For CdPbS2O6 (Pm), we search for the strain along [001] under uniaxial stress that gives a minimum direct gap of 5.138 eV within 0.005 eV. The calculations use GLLB-SC in GPAW 26.7.0. For the structures, we rely on a prior relaxation with PBEsol. Calculations are possible at 0, +1, +2 and +3 % and at no intermediate or further settings.

The first run, at +2 %, gives 5.123 eV. This lies below the target, and a single run does not show which way to go, so we make a second run at +3 %, which gives 5.139 eV. This lies within the tolerance of the target, so the search ends.